Locating a prescribed minimum direct gap among crystals of four elements

Which of 11 crystals of four elements has a minimum direct gap of 1.1 eV, to within 0.1 eV? To answer this, candidates are calculated one after another with r2SCAN, using VASP. Before the present calculations, PBE had been used to relax the crystal structures.

The table below gives the known mean atomic mass for every candidate.

| candidate | structure | mean atomic mass (u) |
|---|---|---|
| LuY2Ni3Sb3 | P3m1 | 99 |
| ScNbSn2O6 | Amm2 | 47 |
| Y2SiGeO7 | Cm | 36 |
| SrZrAl6O12 | C2 | 27 |
| AlGa2AsP2 | P3m1 | 51 |
| Zn3CdTe2S2 | P-4m2 | 78 |
| Al2GaInO6 | Cm | 33 |
| TiSnPb2O6 | R3m | 68 |
| SnPbTeS | Cm | 121 |
| Cs2Au2Br5F | Fmm2 | 108 |
| NaSc2NbO6 | P4mm | 30 |

Earlier results for crystals of four elements show that those with a higher mean atomic mass mostly have a smaller minimum direct gap, and this guides the choice of candidates.

The first candidate is SrZrAl6O12, whose minimum direct gap comes out as 3.8 eV. The last result is too high, so a crystal with a higher mean atomic mass was taken next: LuY2Ni3Sb3, with a mean atomic mass of 99 u. It gave 1.1 eV. As this agrees with the target of 1.1 eV, the crystal in question is the one sought, found after two runs.